At which volume per atom does the pressure of LaBi (rock salt) come to -4.1 GPa, within 0.3 GPa? LDA calculations in VASP were used to find out. Only the settings 22.259, 35.197, 35.368, 36.783, 38.198 and 39.612 Å³ were available for runs.

The search started at 35.197 Å³, which gave -1.3 GPa. It was known that a smaller volume means a higher pressure. As the current value was too high, the search moved to 36.783 Å³, which gave -3.3 GPa.

The step had not gone far enough. Going on to 39.612 Å³ gave -5.9 GPa. A straight line through the last two runs reached the target at about 37.65 Å³. The nearest available setting was 38.198 Å³, which gave -4.7 GPa. Between the neighbouring settings 36.783 Å³ and 38.198 Å³ the result crossed -4.1 GPa, but no available setting came within the tolerance. The best result was -4.7 GPa, from 38.198 Å³. A linear estimate placed the crossing near 37.59 Å³.